# Searching crystals of space group R-3m that contain nitrogen for a given mean nearest-neighbour distance

Question: which of 12 crystals of space group R-3m that contain nitrogen has a mean nearest-neighbour distance of 2.05 Å, within 0.03 Å? The mean nearest-neighbour distance is calculated with HSE06 in the unnamed plane-wave code, one candidate at a time.

Each candidate's mean atomic mass, known in advance, is given below.

<table>
<tr><th>candidate</th><th>mean atomic mass (u)</th></tr>
<tr><td>MgZn3C4N8</td><td>24</td></tr>
<tr><td>Nb2AlN</td><td>57</td></tr>
<tr><td>CaZrN2</td><td>40</td></tr>
<tr><td>LaHfN2</td><td>86</td></tr>
<tr><td>Al4GaN5</td><td>25</td></tr>
<tr><td>NbAuN2</td><td>79</td></tr>
<tr><td>ScHfN2</td><td>63</td></tr>
<tr><td>Sc3N2</td><td>33</td></tr>
<tr><td>Sc4GaN5</td><td>32</td></tr>
<tr><td>HgCN2</td><td>60</td></tr>
<tr><td>Hf3N2</td><td>113</td></tr>
<tr><td>ScTiN2</td><td>30</td></tr>
</table>

Since earlier results for crystals of space group R-3m that contain nitrogen mostly pair a higher mean atomic mass with a larger mean nearest-neighbour distance, the search is guided by the mean atomic mass. The first candidate is Sc3N2. Its mean nearest-neighbour distance comes out as 2.20 Å. Since the value is too high, the next candidate has a lower mean atomic mass: MgZn3C4N8, with 24 u. Result: 1.46 Å. The result is below the target. A higher mean atomic mass is needed, so Sc4GaN5 (32 u) comes next and gives 2.21 Å. By a straight line through the last two points, the target lies near a mean atomic mass of 30 u. ScTiN2, with 30 u, comes closest and gives 2.15 Å. Too high, so next a crystal with a lower mean atomic mass: Al4GaN5, at 25 u. It gives 2.03 Å. The search is over: this is the crystal sought. Total: five runs.